A target density among crystals that contain silicon

This search goes through 10 crystals that contain silicon to find a density of 4.56 g/cm³, within 0.30 g/cm³. One candidate is calculated at a time, using AM05 in VASP 6.6.1. The candidates and their known mean atomic masses are as follows.

| candidate | mean atomic mass (u) |
|---|---|
| Si3Ge5 (P3m1) | 55.9 |
| Si2GeSnO8 (Imm2) | 31.3 |
| SiO2 (C2/c) | 20.0 |
| SrSiSb (R3) | 79.2 |
| CrSi (zinc blende) | 40.0 |
| Si3GeO8 (C2) | 23.7 |
| HfSiGe2O8 (Cmmm) | 40.0 |
| HfNiSi (half-Heusler) | 88.4 |
| W2Mo4Si3 (C2) | 92.9 |
| VSi2 (Fddd) | 35.7 |

In crystals that contain silicon, as earlier results show, the density mostly rises with the mean atomic mass: a higher mean atomic mass goes with a higher density. This guides the search.

The first candidate is SiO2. Its density comes out as 2.11 g/cm³. The value lies below the target, so the next candidate needs a higher mean atomic mass. CrSi, with 40.0 u, gives 3.40 g/cm³. The last two results, on a straight line, point to a mean atomic mass of about 58.0 u. Among those left, Si3Ge5 is closest with 55.9 u. Its result is 4.24 g/cm³. Since the value is too low, SrSiSb is chosen next for its higher mean atomic mass, 79.2 u. It gives 4.49 g/cm³. That matches the target of 4.56 g/cm³, so this is the crystal sought. The search stops here.